Finding the biaxial strain in the (100) plane that gives YSc2N3 (C2/m) a chosen density

For YSc2N3 (C2/m), a density of 4.905 g/cm³ is targeted, with a tolerance of 0.010 g/cm³. The biaxial strain in the (100) plane is varied, and each setting is calculated with PET-OMat-S+D3(BJ) in UPET. The available runs cover the settings 0, +1, +2 and +3 %. No other setting can be run.

The search begins at +2 %, which gives 4.830 g/cm³.

The last result was too low. The correction follows from the fact that stretching a crystal usually lowers its density. The next run was made at 0 %. This gave 4.978 g/cm³.

A linear estimate puts the target at roughly +1.0 %. The nearest setting, +1 %, gives 4.903 g/cm³.

The result meets the target of 4.905 g/cm³ within the tolerance. No further run is needed, and the search ends after three runs.